Calculations with r2SCAN in VASP are used to answer one question: at which biaxial strain in the (111) plane does TaC (rock salt) reach a density of 15.101 g/cm³, within 0.040 g/cm³? Only a fixed set of settings can be run: -3.6, -2.4, -1.2 and 0 %.

The first run, at 0 %, gives 14.373 g/cm³.

Here the result is too low. Since stretching a crystal usually lowers its density, we can tell where to look rather than guess. The next run uses -2.4 %, and it yields 14.837 g/cm³.

From the last two points, a straight line predicts the target at roughly -3.8 %. At -3.6 %, the nearest available setting, we get 15.076 g/cm³.

This is within the tolerance of the target, so the search ends after three runs.